The task was to identify which of 14 crystals of four elements has an effective electron mass of 0.62 mₑ within 0.04 mₑ. The effective electron mass was computed successively for individual candidates with AM05 in SIESTA. These calculations were performed on structures relaxed earlier with PBEsol. The minimum direct gap of each candidate, known from earlier calculations, is listed in the following table.

\begin{tabular}{lr}
\hline
candidate & minimum direct gap (eV) \\
\hline
ZnCdHgTe3 (Imm2) & 0.454 \\
Ba2CaTi3O9 (Cmmm) & 1.935 \\
Mg2HfSiO6 (Cc) & 4.919 \\
Cd2SiSnO6 (R3) & 1.672 \\
YScAl2N4 (Pmmm) & 0.591 \\
K3Mo2ClO7 (P6\_3/mmc) & 3.156 \\
InAgGe2O6 (R-3) & 1.125 \\
ScAl2GaN4 (Cm) & 3.331 \\
Sr3Zr2TiO9 (Cmmm) & 2.841 \\
SrHfAl2O6 (Imm2) & 4.007 \\
Ba10As5Br4Cl (R-3m) & 1.463 \\
HfSi2SnO8 (Pm) & 2.135 \\
ZnGa6SiN8 (P-42m) & 1.830 \\
Zn2GeSn2O8 (C2/m) & 1.726 \\
\hline
\end{tabular}

For crystals of four elements, earlier results indicate that the effective electron mass is mostly larger where the minimum direct gap is larger. The search made use of this relation.

The calculation for K3Mo2ClO7, taken first, gives 3.21 mₑ.

To lower the result, we selected a crystal with a smaller minimum direct gap: ZnCdHgTe3, at 0.454 eV. Its calculation yields 0.04 mₑ.

A straight line through the two most recent results meets the target at a minimum direct gap near 0.948 eV. The nearest remaining candidate, InAgGe2O6 with 1.125 eV, gives 0.30 mₑ.

Fitting a straight line to the last two points, the target corresponds to a minimum direct gap near 1.951 eV. Ba2CaTi3O9, at 1.935 eV, is the nearest candidate left and yields 0.54 mₑ.

Linear estimation from the two most recent results points to a minimum direct gap of about 2.205 eV. Among the remaining crystals, HfSi2SnO8, with 2.135 eV, is closest and gave 0.46 mₑ.

The outcome for HfSi2SnO8 does not follow the rule of thumb, suggesting that the minimum direct gap accounts for only part of the variation. To raise the result, we selected a crystal with a larger minimum direct gap: Sr3Zr2TiO9, at 2.841 eV. Its calculation yields 0.61 mₑ.

This crystal thus satisfies the target of 0.62 mₑ within the tolerance and is the one sought.